Finding the right strain along [0001] under uniaxial stress for a chosen volume per atom in TiAl2Mo3C2 (P3m1)

At which strain along [0001] under uniaxial stress does the volume per atom of TiAl2Mo3C2 (P3m1) reach 13.395 Å³, within 0.010 Å³? Calculations with MACE-MPA-0 in MACE can answer this. Runs were possible at a fixed set of settings only. These were -1, 0, +1 and +2 %.

The first run is at +1 %. It gives 13.368 Å³. It is known that stretching a crystal usually gives it more volume. With the value too low, the search turns to +2 %. The result there is 13.427 Å³. So the search stops here. The results for +1 % and +2 %, which are neighbours, enclose 13.395 Å³. Still, neither is within the tolerance. The closer result belongs to +1 %: 13.368 Å³. A straight line between the two would meet the target at about +1.5 %.